This part of the work searches over biaxial strain in the (0001) plane for In6SbAs3P2 (P3m1) until its volume per atom matches 23.053 Å³ to within 0.030 Å³, using PBEsol calculations in VASP 6.6.1. Only 0, +1, +2 and +3 % are open to us as settings for the runs.

First up is the run at 0 %, which gives 22.658 Å³. So far the result is too low. Since stretching a crystal usually gives it more volume, we moved to +1 % next, and that gave 22.873 Å³.

The linear estimate from the two most recent runs is about +1.8 %, so we went to the nearest available setting, +2 %. That gives 23.051 Å³. This meets the target of 23.053 Å³ within the tolerance, and the search is finished.